Using PBEsol in VASP, we calculate the density of states near the Fermi level of 11 crystals that contain tantalum one after the other until one of them comes within 0.040 states/eV per atom of 1.498 states/eV per atom.

We start from results that are already available. Earlier calculations give the following values of mean nearest-neighbour distance for the candidates.

<table>
<tr><th>candidate</th><th>structure</th><th>mean nearest-neighbour distance (Å)</th></tr>
<tr><td>TaNb3As2P2</td><td>Cm</td><td>2.54</td></tr>
<tr><td>TaNbWC3</td><td>P3m1</td><td>2.20</td></tr>
<tr><td>TaNbW2Mo2</td><td>Amm2</td><td>2.72</td></tr>
<tr><td>Ti2TaMo3</td><td>P4/mmm</td><td>2.73</td></tr>
<tr><td>TaMo3</td><td>Cu3Au type</td><td>2.84</td></tr>
<tr><td>TaPd2</td><td>Immm</td><td>2.76</td></tr>
<tr><td>TaCu6W</td><td>P-6m2</td><td>2.57</td></tr>
<tr><td>TaFeB</td><td>P-62m</td><td>2.25</td></tr>
<tr><td>TiTaCr2C2</td><td>P4mm</td><td>2.00</td></tr>
<tr><td>TaNbS5</td><td>I4mm</td><td>2.31</td></tr>
<tr><td>Ti2Ta2VN5</td><td>I4mm</td><td>2.08</td></tr>
</table>

Earlier results suggest a useful rule for crystals that contain tantalum: those with a larger mean nearest-neighbour distance mostly have a higher density of states near the Fermi level. The search followed this rule. The first candidate is TaCu6W, and its density of states near the Fermi level comes out as 0.758 states/eV per atom. The last result falls short, so we go to TaMo3, where the mean nearest-neighbour distance is larger (2.84 Å). The calculation gives 1.521 states/eV per atom. This is the crystal we were looking for, so the search ends here.